For WSi2 (P6_222), we look for the biaxial strain in the (0001) plane giving a density of 10.49 g/cm³, accepting results within 0.03 g/cm³. The calculations use MACE-MPA-0+D3(BJ) in MACE. Calculations can be carried out only at -4.5, -3, -1.5 and 0 %, so any answer is restricted to these settings.

We start at 0 %, which gives 10.13 g/cm³. At this point the result is too low. It is known that stretching a crystal usually lowers its density, so the search moves to -3 %, obtaining 10.48 g/cm³. The result is close enough to 10.49 g/cm³, and the search stops here after two runs.